Among 11 crystals that contain cadmium, which one comes to a longitudinal speed of sound of 4.427 km/s, within 0.090 km/s? To find out, SevenNet-0+D3(BJ) calculations are run in SevenNet 0.13.0, one crystal at a time.

From previous calculations, the volumes per atom of the candidates are:

<table>
<tr><th>candidate</th><th>structure</th><th>volume per atom (Å³)</th></tr>
<tr><td>Mn2Cd2Te3Se</td><td>Cm</td><td>30.9</td></tr>
<tr><td>Mg8ZnCdO10</td><td>C2/m</td><td>9.8</td></tr>
<tr><td>CdCS3</td><td>R-3c</td><td>19.8</td></tr>
<tr><td>Mg2ZnCd2HgO6</td><td>Cm</td><td>14.3</td></tr>
<tr><td>ZnCd2HgTe4</td><td>Cm</td><td>33.0</td></tr>
<tr><td>Zn3CdO4</td><td>Cm</td><td>13.2</td></tr>
<tr><td>Cd4TeSeS2</td><td>P3m1</td><td>28.3</td></tr>
<tr><td>InCdAsTe</td><td>R3m</td><td>31.4</td></tr>
<tr><td>ZnCd2O3</td><td>Imm2</td><td>15.0</td></tr>
<tr><td>Mg2Zn3Cd2S7</td><td>R3m</td><td>21.8</td></tr>
<tr><td>Cd2HgSeS2</td><td>Imm2</td><td>26.6</td></tr>
</table>

In previous results for crystals that contain cadmium, the longitudinal speed of sound is mostly lower when the volume per atom is larger. That trend guides which candidate to try. The search begins with Cd2HgSeS2, whose longitudinal speed of sound is 3.363 km/s. That is below the target, so the next candidate has a smaller volume per atom: CdCS3, at 19.8 Å³. It gives 4.379 km/s. So this crystal meets the target 4.427 km/s, and no further candidates need to be checked.